The aim is to find the biaxial strain in the (0001) plane at which Y (hcp) has a strain normal to the plane of 1.559 %, within 0.100 %. Each run is an MEAM calculation in LAMMPS 22 Jul 2025. Only the settings -2, -1, +1 and +2 % are available for runs.

The search begins at −1 %, which gives 0.750 %. Value too low. The correction follows from the fact that a crystal that is stretched in a plane usually gets thinner across it, so −2 % is run next and gives 1.493 %. This matches the target within tolerance. Two runs in total.